At which biaxial strain in the (001) plane does the density of GaB2PN2 (I-4m2) come to 4.29 g/cm³, within 0.01 g/cm³? We determine this with PBEsol in VASP. Only the settings 0, +1.2, +2.4 and +3.6 % are open to calculation.

We start at +3.6 % and obtain 4.16 g/cm³. The current result is too low. It is known that stretching a crystal usually lowers its density. The search accordingly steps to +2.4 %, where the value becomes 4.23 g/cm³. From a linear estimate through the last two runs, the target lies at about +1.4 %. The closest setting we can use is +1.2 %, which gives 4.29 g/cm³. With this value inside the tolerance, no further run is needed.